### Matching a set minimum direct gap within crystals that contain sulfur

Target: a minimum direct gap of 1.683 eV, give or take 0.090 eV. Candidates: 13 crystals that contain sulfur. Method: PBEsol in GPAW, one crystal per run. Structure relaxation was done separately, with r2SCAN. The mean atomic mass is known for all candidates. Here it is:

| candidate | mean atomic mass (u) |
|---|---|
| CaMg2CdS4 (Cm) | 41 |
| Zn3BeS4 (P3m1) | 42 |
| Cd4TeSe2S (Pmm2) | 96 |
| TaAu3Te2S2 (Cmm2) | 136 |
| AgGaS2 (I-42d) | 60 |
| ZnBeS2 (R3m) | 35 |
| CuSbS2 (Pnma) | 62 |
| Zn2CdS3 (Cmc2_1) | 57 |
| TeSO6 (R-3) | 32 |
| ZnAu2SiS4 (Pmn2_1) | 77 |
| MgCd2SeS2 (Imm2) | 65 |
| ZnHgS2 (P6_3mc) | 83 |
| TlBiS2 (R-3m) | 119 |

Among crystals that contain sulfur, a higher mean atomic mass has mostly gone with a smaller minimum direct gap in earlier results, so the search uses that.

1. We start with TaAu3Te2S2, which gives 1.201 eV.
2. Too low. So next a crystal with a lower mean atomic mass: TlBiS2, whose mean atomic mass is 119 u. It gives 0.345 eV.
3. The rule of thumb fails for TlBiS2: its result moves away from the target. The mean atomic mass is not the whole story, and we keep going. Since that is too low, we pick a crystal with a lower mean atomic mass, namely MgCd2SeS2 at 65 u. It gives 1.415 eV.
4. The last two results, on a straight line, point to a mean atomic mass of about 51 u. Zn2CdS3 is closest with 57 u and gives 1.623 eV.

That matches the target of 1.683 eV, so this crystal is the one, found after four runs.